Here the goal is a mean nearest-neighbour distance of 2.570 Å for Al3Ni (R-3m), within 0.001 Å, and the setting to vary is strain along [0001] under uniaxial stress. All runs use PET-OMat-S in UPET. The available runs are at -0.75, 0, +0.75 and +1.5 %, and computing at any other setting was not possible.

Starting at 0 %, the result is 2.555 Å.

The value so far is too low. Since stretching a crystal usually moves its atoms apart, the next setting to try is +1.5 %, which gave 2.570 Å. That is within tolerance of the target, so the search stops here.